Our target is a longitudinal speed of sound of 4.7 km/s, with a tolerance of 0.1 km/s, somewhere among 11 crystals with the Heusler structure. We calculate the candidates one by one with optB88-vdW in VASP 6.6.1.

We start from the mean nearest-neighbour distance of the candidates, taken from earlier calculations and collected in the table below.

| candidate | mean nearest-neighbour distance (Å) |
|---|---|
| Al2CoPt | 2.584 |
| TaW2Mo | 2.776 |
| TiTaW2 | 2.779 |
| Al2CoNi | 2.486 |
| TaAlRu2 | 2.677 |
| LiAlAg2 | 2.739 |
| Li2TiAl | 2.676 |
| NbAlRu2 | 2.677 |
| Mg2AuAs | 2.905 |
| AlRu2Mo | 2.649 |
| TaNbW2 | 2.804 |

To choose the next candidate, the workflow relies on earlier results for crystals with the Heusler structure: in these, a larger mean nearest-neighbour distance mostly comes with a lower longitudinal speed of sound. The search begins with AlRu2Mo, whose longitudinal speed of sound is 6.0 km/s. That is too high, so the next candidate has a larger mean nearest-neighbour distance: TaNbW2, with 2.804 Å. It gives 4.7 km/s. Its result is within the tolerance, so the search stops here with this crystal as the answer.